## Finding the strain along [100] under uniaxial stress that gives Zn2SeS (Cm) a chosen transverse strain

The transverse strain of Zn2SeS (Cm) is to be brought to -0.300 %, within 0.030 %, by a suitable choice of strain along [100] under uniaxial stress. The calculations use Stillinger-Weber in LAMMPS 22 Jul 2025. Runs are possible at -1, -0.5, +0.5 and +1 %, and not at any setting in between.

Starting at -0.5 %, the calculation gives 0.157 %. Here the value is too high, and a crystal that is stretched in one direction usually shrinks across it. This points to +1 % as the next setting, which yields -0.310 %. The target, -0.300 %, is reached within the tolerance, so the search ends. By interpolation between the runs, the setting for exactly -0.300 % is about +0.968 %.